To establish the strain along [001] under uniaxial stress at which the minimum direct gap of BaSnO3 (cubic perovskite) equaled 0.972 eV to within 0.004 eV, a series of revPBE calculations was run in FLEUR. Structural relaxation had been performed beforehand with PBE. Only the settings -1.5, -1, -0.5 and 0 % were available for the calculations.

At 0 %, the initial run resulted in 0.947 eV. With the first result too low at an end of the available range, all remaining candidates lay on a single side. −1 % was tried next and gave 1.002 eV. A linear estimate based on the last two runs gave about −0.45 %, and the next calculation was made at the nearest setting, −0.5 %. It gave 0.975 eV. The target was met at −0.5 %, with 0.975 eV, after three runs.